For CaHf2PbO6 (Amm2), the pressure is to be found at which the density comes to 8.73 g/cm³ ± 0.03 g/cm³. Each setting is calculated with r2SCAN in VASP. Within this protocol, a run can be made at each of 0, 2.5, 5 and 10 GPa, and at no setting outside this list.

The first run, at 0 GPa, gives 8.60 g/cm³. The present result is too low, and pressure raises the density. This points to 5 GPa as the next setting. There the value comes out at 8.89 g/cm³. A straight line through the last two runs reaches the target at about 2.2 GPa. The nearest available setting is 2.5 GPa, which gives 8.75 g/cm³. The deviation from the target is now within the tolerance. The search therefore ends after three runs.